## Target strain normal to the plane for Zn3HgS4 (P3m1) and the biaxial strain in the (0001) plane that yields it

For Zn3HgS4 (P3m1), the biaxial strain in the (0001) plane is changed until the strain normal to the plane comes to -0.68 %, within 0.20 %. Method: Stillinger-Weber. Program: LAMMPS. Runs are available only at -1.5, -0.75, +0.75 and +1.5 %.

The first run is at -1.5 %. It gives 1.60 %. The value is too high, and a crystal that is stretched in a plane usually gets thinner across it. So -0.75 % comes next. It gives 0.79 %.

By a straight line through the last two results, the target lies near +0.61 %. So the next run is at +0.75 %. It gives -0.76 %. That is close enough to -0.68 %. Search done after three runs.